We look for a crystal with a net spin moment per atom of 1.36 μB, allowing 0.06 μB, among 11 crystals of the NiAs type. One candidate at a time is calculated with PBE in VASP.

For each candidate, the mean nearest-neighbour distance is already known from previous calculations:

| candidate | mean nearest-neighbour distance (Å) |
|---|---|
| FeN | 2.013 |
| FeGe | 2.446 |
| CoSe | 2.463 |
| MnN | 2.038 |
| CrSe | 2.660 |
| ErS | 2.818 |
| CoIr | 2.602 |
| CrAs | 2.533 |
| AlCo | 2.488 |
| MnPd | 2.706 |
| ZnCo | 2.572 |

To choose among the candidates, we use what earlier results for crystals of the NiAs type show: a larger mean nearest-neighbour distance mostly comes with a larger net spin moment per atom. First calculated is CoSe, and the result is 0.00 μB. Because this is too low, we try MnPd, which has a larger mean nearest-neighbour distance (2.706 Å), and obtain 2.13 μB. A linear estimate from the last two results places the target near a mean nearest-neighbour distance of 2.618 Å. The closest remaining candidate is CoIr, at 2.602 Å. It gives 0.86 μB. A linear estimate through the last two results gives a mean nearest-neighbour distance of about 2.643 Å. Next is CrSe, with 2.660 Å, the closest among the remaining candidates. The result is 1.90 μB. After four runs, the search ends without a match. The results so far and the rule that guided the search place the wanted crystal at a mean nearest-neighbour distance between 2.602 Å and 2.660 Å, yet none of the untried candidates falls in that range. The closest result was that of CoIr, at 0.86 μB.